**Screening crystals of space group Pm-3 that contain tin for a target Debye temperature**

Calculations with SevenNet-l3i5 in SevenNet, done for one candidate at a time, are used to find which of 8 crystals of space group Pm-3 that contain tin has a Debye temperature of 266.32 K, within 3.00 K. For each candidate, earlier calculations provide the mean nearest-neighbour distance:

| candidate | mean nearest-neighbour distance (Å) |
|---|---|
| InW6Sn | 2.628 |
| Ta6InSn | 2.732 |
| Ta6HgSn | 2.727 |
| Ta6SnSb | 2.732 |
| Nb6InSn | 2.709 |
| V6InSn | 2.532 |
| V6NiSn | 2.357 |
| Ti6InSn | 2.662 |

For crystals of space group Pm-3 that contain tin, earlier results point to a trend: a larger mean nearest-neighbour distance mostly comes with a lower Debye temperature. The choice of candidates follows it.

A first calculation, for Ta6SnSb, yields a Debye temperature of 243.65 K.

With the value below the target, Ti6InSn is tried next for its smaller mean nearest-neighbour distance of 2.662 Å. The result is 266.72 K.

With this crystal found, the search is complete after two runs.